The task is to find a crystal with a density of states near the Fermi level of 0.36 states/eV per atom, within 0.02 states/eV per atom, among 14 crystals that contain chlorine. Each candidate is calculated separately with LDA in FLEUR. The calculations start from structures relaxed with another method, PBE+D3(BJ).

We know the mean atomic mass of all candidates beforehand. It is given in the table.

| candidate | mean atomic mass (u) |
|---|---|
| ScCuAsCl (R3m) | 54.72 |
| TaPbPCl (P3m1) | 113.64 |
| TaWAs2Cl2 (P-6m2) | 97.59 |
| VWAs2Cl2 (P-6m2) | 75.92 |
| VCl3 (R-3) | 39.32 |
| NbFeAs2Cl2 (P-6m2) | 61.58 |
| InCuAsCl (R3m) | 72.18 |
| WMoP2Cl2 (P-6m2) | 68.77 |
| TiCl3 (R-3) | 38.55 |
| NbSbAs2Cl2 (P-6m2) | 72.57 |
| NbPCl (P-6m2) | 53.11 |
| WPCl (P-6m2) | 83.42 |
| CuCl2 (P4/mmm) | 44.82 |
| TaAsCl (P-6m2) | 97.11 |

Among crystals that contain chlorine, a higher mean atomic mass has in earlier results mostly gone together with a lower density of states near the Fermi level. The search draws on this tendency.

1. A first calculation for NbFeAs2Cl2 gives a density of states near the Fermi level of 0.63 states/eV per atom.
2. The result exceeds the target. We therefore turn to TaWAs2Cl2, whose mean atomic mass of 97.59 u is higher. Its value is 0.55 states/eV per atom.
3. Since the value is too high, the next candidate should have a higher mean atomic mass. For TaPbPCl (113.64 u), the result is 0.36 states/eV per atom.

The result for TaPbPCl, 0.36 states/eV per atom, meets the target. In total, three runs were needed.